### Density of MgCdHg2Te4 (Pmm2) as a function of share of Hg replaced by Zn

We look for the share of Hg replaced by Zn at which MgCdHg2Te4 (Pmm2) has a density of 5.6 g/cm³. A deviation of up to 0.1 g/cm³ is accepted. Each run is a PBE calculation with VASP. The list of possible settings is fixed: 0, 25, 50, 75 and 100 %. Runs at other settings are not possible.

The first run, at 75 %, gives 5.3 g/cm³. The value is below the target. To find the direction, a second run is made at 100 %. The result is 5.0 g/cm³. A straight line through the last two points hits the target near 50 %. Running at 50 %, the closest setting, gives 5.6 g/cm³. This matches 5.6 g/cm³ within the tolerance. No further runs are needed.